# Identifying, among crystals of three elements, a crystal with a specified mean nearest-neighbour distance

Among 13 crystals of three elements, a crystal is sought with a mean nearest-neighbour distance of 2.39 Å, within a tolerance of 0.04 Å. The mean nearest-neighbour distance of each candidate is calculated in turn with r2SCAN+rVV10, using the unnamed code.

The table below gives the mean atomic mass of every candidate, which is known in advance.

| candidate | mean atomic mass (u) |
|---|---|
| ZrSnTe4 (P-3m1) | 120 |
| SnSeS (P3m1) | 77 |
| Au2Ge2Te5 (P-3m1) | 131 |
| NbMoTe4 (Cm) | 117 |
| Al3Ni2Rh (P-3m1) | 50 |
| SrRhGe3 (I4mm) | 82 |
| GePb3Se4 (C2/m) | 126 |
| Ga2AsP (P3m1) | 61 |
| HgSO4 (F-43m) | 49 |
| MgTiO3 (R-3) | 24 |
| GaNi5P (P4/mmm) | 56 |
| InCuPd2 (I4/mmm) | 98 |
| GeSnO3 (R32) | 48 |

Previous results for crystals of three elements indicate that the mean nearest-neighbour distance is mostly larger where the mean atomic mass is higher. This relation informs the selection.

1. The search begins with MgTiO3, whose mean nearest-neighbour distance is calculated to be 1.90 Å.
2. This result is too low, so a crystal with a higher mean atomic mass is taken next: Ga2AsP, with a mean atomic mass of 61 u. It gives 2.38 Å.

This crystal is therefore the one sought, and the search ends.